Among 11 crystals of space group P2/m, we looked for one with a density of 5.043 g/cm³, within 0.100 g/cm³. The density was calculated with SevenNet-0 in SevenNet 0.13.0, candidate by candidate.

The mean atomic mass did not need calculating. It was known for all candidates, as follows.

| candidate | mean atomic mass (u) |
|---|---|
| Sc2AlGaN4 | 30 |
| SiGe2SnO8 | 35 |
| MnMo3N4 | 50 |
| La4TeSeO4 | 83 |
| AlGaCu2O4 | 36 |
| FeMo3N4 | 50 |
| ScAlGaInN4 | 39 |
| Cd4SiSnO8 | 52 |
| ZnCu7 | 64 |
| LuScO3 | 54 |
| In6CoCu2Au3 | 122 |

Among crystals of space group P2/m, a higher mean atomic mass had mostly gone with a higher density in earlier results. We used this to choose.

A first calculation on LuScO3 gave a density of 7.404 g/cm³. Too high. The next candidate needed a lower mean atomic mass. Sc2AlGaN4 had 30 u and gave 4.838 g/cm³. A straight line through the last two results put the target at a mean atomic mass of about 32 u. Of the crystals left, SiGe2SnO8 came nearest, with 35 u. It gave 5.821 g/cm³. The search ended without a match. The results so far and the search rule put the wanted mean atomic mass between 30 u and 35 u. No untried candidate lay in that range. The closest result was that of Sc2AlGaN4, at 4.838 g/cm³.